Which strain along the line at right angles to a shortest lattice vector under uniaxial stress gives HfPtTe2S2 (single layer) a film height of 3.221 Å within 0.006 Å? Calculations with PBEsol in GPAW answer this. Only 0, +1, +2 and +3 % can be used as settings for the runs.

At 0 %, the first calculation yields 3.337 Å. Since the first run, at the extreme setting, came out too high, the search can only move in one direction. +2 % comes next and gives 3.264 Å.

A linear estimate from the last two points gives about +3.2 %. The closest setting available, +3 %, gives 3.220 Å. The tolerance is met, and the search concludes.

All runs described above are listed below in the order they were made.

```
strain (%)  height (Å)
0                3.337
2                3.264
3                3.220
```